### Picking out one of the crystals of space group Imm2 by its mean nearest-neighbour distance

So here's the problem: of 9 crystals of space group Imm2, which one has a mean nearest-neighbour distance of 2.0149 Å, to within 0.0300 Å? We'll compute the mean nearest-neighbour distance one candidate at a time, with r2SCAN in the unnamed plane-wave code.

The table gives the mean atomic mass for each candidate, which we have already.

```
candidate    mean atomic mass (u)
BaSrCa2Sb2O                  80.7
GeSnO4                       42.6
ZrTiNbN3                     45.7
Ga2Te3                      104.4
BaSrZr2O6                    50.3
GeSb2Te3Se                  111.1
ZrV2CN2                      38.9
Ge3Sn2C                      77.9
Cd5Se4S                      91.0
```

So for crystals of space group Imm2, the earlier results suggest a rule: when the mean atomic mass is higher, the mean nearest-neighbour distance is mostly larger too. We use that to pick candidates.

We start with Ga2Te3, and its mean nearest-neighbour distance comes out at 2.5993 Å. The value is above the target, so we move to BaSrZr2O6, with its lower mean atomic mass of 50.3 u. It gives 2.2033 Å. We're over the target, so the next candidate should have a lower mean atomic mass. GeSnO4 has 42.6 u, and it comes out at 1.9248 Å. A straight line through the last two results puts the target at a mean atomic mass of about 45.1 u. Of the crystals left, ZrTiNbN3 comes nearest with 45.7 u, and it gives 2.1732 Å. So where does that leave us? Going by the results so far and the rule we used to steer the search, the crystal we want should have a mean atomic mass somewhere between 42.6 u and 45.7 u. None of the candidates we haven't tried yet falls in that window. The closest we got was GeSnO4, at 1.9248 Å, so after four runs this is where the search ends without a match.